# Searching crystals that contain tin for a given band gap

Find, among 12 crystals that contain tin, one with a band gap of 5.350 eV within 0.200 eV. Each candidate is calculated in turn with HSE06 in VASP. Structures: relaxed with LDA before the calculations reported here.

The mean atomic mass of each candidate is already known:

| candidate | mean atomic mass (u) |
|---|---|
| SnO2 (P4_2/mnm) | 50 |
| HfSnO4 (Cmmm) | 60 |
| Cd2Sn2Se3S (R3m) | 91 |
| Ba6SnPbO2 (P4/mmm) | 118 |
| Sr2HfSnO6 (P4/mmm) | 57 |
| Si2SnO6 (C222) | 30 |
| SnO2 (P3_221) | 50 |
| SiGeSn2O8 (Cmm2) | 39 |
| SnO2 (rutile) | 50 |
| SiGeSn2O8 (Immm) | 39 |
| Ba6PtSnO2 (P4/mmm) | 117 |
| SnPbO3 (Amm2) | 75 |

Guide: in earlier results for crystals that contain tin, the band gap is mostly smaller where the mean atomic mass is higher.

The search begins with SiGeSn2O8 (Immm), giving 3.724 eV. Since the value is too low, Si2SnO6 follows, its mean atomic mass being lower at 30 u. It yields 5.363 eV. This is the crystal sought, found after two runs.